# Search over biaxial strain in the (11-20) plane for the minimum direct gap of MgAl2C2 (P-3m1)

The aim was a minimum direct gap of 2.73 eV for MgAl2C2 (P-3m1), with a tolerance of 0.01 eV, reached by varying the biaxial strain in the (11-20) plane. All runs were done in Elk 10.4.9 at the WC level. All crystals were taken in structures that had already been relaxed with PBEsol. Runs were available for -2.4, -1.6, -0.8 and 0 %, and only for these.

Starting at 0 %, the calculation returned 2.95 eV. The first run used a setting at one end of the range and gave a value that was too high. The search therefore moved to the only side left and tried -1.6 %, which gave 2.82 eV. Taking a straight line through the previous two runs, the target lay at about -2.71 %. -2.4 % was the nearest setting available and gave 2.74 eV. The search ended here, since the result was within the tolerance.